There are 13 candidates, all of them crystals of space group P4/mmm that contain selenium. We want one with an elastic constant C11 of 135.0 GPa, accurate to 4.0 GPa. The calculations use PET-OMat-S, run in UPET 0.3.1.

We already know the formation energy for every candidate from earlier calculations. They are collected in the following table.

| candidate | formation energy (eV/atom) |
|---|---|
| Mg4As2Se | −0.50 |
| K3BaSe2Br | −1.48 |
| K3BaSe2Cl | −1.55 |
| K3BaSe2I | −1.36 |
| PtGeTeSe | −0.14 |
| SrLi4Se2I2 | −1.37 |
| AlSnAsSe | −0.21 |
| Ba2NbAlSe6 | −1.15 |
| Mg3CdTe3Se | −0.73 |
| GePbTeSe | −0.19 |
| Zn3PtTeSe3 | −0.28 |
| Zn2Ge2Te3Se | −0.16 |
| Ba2TaAlSe6 | −1.16 |

For crystals of space group P4/mmm that contain selenium, earlier results link the formation energy to the elastic constant C11. A higher formation energy mostly comes with a higher elastic constant C11. The search follows this trend. The search begins with K3BaSe2Br, which gives 44.0 GPa. That value is too low. A higher formation energy should help, so we try Zn2Ge2Te3Se (−0.16 eV/atom). The result is 75.6 GPa. The result falls short of the target. The next candidate should have a higher formation energy. We take PtGeTeSe, whose formation energy is −0.14 eV/atom, and obtain 137.9 GPa. That is close enough to 135.0 GPa. This crystal is our answer.